At which pressure does the band gap of Ga3AlN4 (Pm) come to 4.48 eV, within 0.04 eV? This is answered with calculations in GPAW 26.7.0, using HSE06@PBE. The geometries come from an earlier relaxation with PBEsol, a separate method. The only settings that can be computed are 0, 5, 10, 15 and 20 GPa.

A first calculation at 0 GPa yields 3.74 eV. The first run was made at a setting at one end of the range, and its value was too low, so only settings on one side remain. The next run therefore uses 10 GPa, which gives 4.14 eV.

A straight line through the last two runs reaches the target at about 18.5 GPa. The nearest available setting is 20 GPa. It gives 4.47 eV. This value is close enough to 4.48 eV. The search ends after three runs.